**Crystals of space group Pmma: screening by effective electron mass**

Using r2SCAN in VASP, candidates from 9 crystals of space group Pmma are calculated one after the other until one has an effective electron mass within 0.1 mₑ of 0.8 mₑ. From earlier runs, the band gap of each candidate is as follows.

\begin{tabular}{lr}
\hline
candidate & band gap (eV) \\
\hline
YHfNO2 & 1.3 \\
LaYAl2O6 & 4.5 \\
AgHgSCl & 1.7 \\
LuHfNO2 & 1.5 \\
ZnCdSnO4 & 1.1 \\
LuZrNO2 & 1.4 \\
AlHgNO & 2.3 \\
Sr2SiGeO6 & 1.7 \\
HfSiO4 & 4.8 \\
\hline
\end{tabular}

Guiding the choice: in earlier results for crystals of space group Pmma, those with a larger band gap mostly had a larger effective electron mass.

1. Starting with YHfNO2, the result is 0.5 mₑ.
2. Too low. Next is LaYAl2O6, which has a larger band gap (4.5 eV), giving 0.7 mₑ.

That matches the target within tolerance, and the search ends with this crystal.